The question was which of these 11 crystals of four elements has an effective hole mass of 1.9 mₑ, give or take 0.1 mₑ. I ran the candidates one by one with GLLB-SC in GPAW 26.7.0. Before these runs, the structures were relaxed with a different method, PBEsol.

These are the minimum direct gaps from earlier calculations, one per candidate.

| candidate | structure | minimum direct gap (eV) |
|---|---|---|
| YSc2In2N5 | Immm | 2.9 |
| ScAlGa2N4 | P-42m | 4.6 |
| LiBiTeSe | Pmn2_1 | 1.8 |
| MgCu2SnS4 | I-4 | 1.5 |
| Ti2Pt2SiGe | R3m | 1.9 |
| KAlSiO4 | P6_3 | 8.7 |
| Al3GaAsP3 | Cm | 2.8 |
| Si2As3PO14 | P1 | 5.1 |
| Zn3PbTe2Se2 | Cm | 1.9 |
| HfSiGe4N8 | R3m | 3.1 |
| Al4Ga4AsP7 | P3m1 | 2.1 |

I chose by minimum direct gap. In earlier results for crystals of four elements, crystals with a larger minimum direct gap mostly have a larger effective hole mass.

I started with MgCu2SnS4, which gave 0.4 mₑ.

The result was below the target. So I went to a larger minimum direct gap and chose Si2As3PO14 (5.1 eV). That gave 2.7 mₑ.

From the last two results, a linear estimate suggests a minimum direct gap of about 3.8 eV. So I ran HfSiGe4N8, whose minimum direct gap of 3.1 eV is closest. That gave 1.0 mₑ.

A linear estimate from the last two results points to a minimum direct gap near 4.2 eV. The closest remaining candidate is ScAlGa2N4 (4.6 eV). The result was 1.8 mₑ.

That matches 1.9 mₑ within the tolerance. This is the one. It took four runs.